Which of the crystals of space group P4/mmm that contain molybdenum has the wanted volume per atom

Among 8 crystals of space group P4/mmm that contain molybdenum, I looked for one with a volume per atom of 18.5 Å³, give or take 0.4 Å³. Each candidate was calculated separately with PBE in the unnamed plane-wave code. These are the candidates, along with their mean atomic mass, which is already known:

| candidate | mean atomic mass (u) |
|---|---|
| NbMo3Te2 | 106.0 |
| Mo | 96.0 |
| Mo2Ge | 88.2 |
| MoH4 | 20.0 |
| Mo5Si | 84.6 |
| TlMo | 150.2 |
| BaMoC2 | 64.3 |
| MoTe2 | 117.0 |

Looking at earlier results for crystals of space group P4/mmm that contain molybdenum, those with a higher mean atomic mass tend to have a larger volume per atom. I used that to pick candidates.

Mo5Si comes first, at 15.2 Å³.

Too low means going to a higher mean atomic mass. For NbMo3Te2 (mean atomic mass 106.0 u) the result is 24.2 Å³.

From the last two results, a linear estimate gives a mean atomic mass of about 92.4 u. Of the remaining crystals, Mo is nearest with 96.0 u. Its result is 18.5 Å³.

This crystal fits 18.5 Å³, which means the search is over after three runs.